We sought the strain along [0001] under uniaxial stress at which the density of Cr3Fe3Sn2 (P-6m2) reaches 8.21 g/cm³, within 0.01 g/cm³, using PET-OMat-S calculations in UPET. Runs are available at -2, -1, 0, +1 and +2 % and at no other settings.

The first run, at 0 %, gives 8.29 g/cm³. The current value is too high. As stretching a crystal usually lowers its density, the appropriate next setting is +2 %, and this yields 8.21 g/cm³. As this falls within the tolerance, the search stops, having taken two runs in total.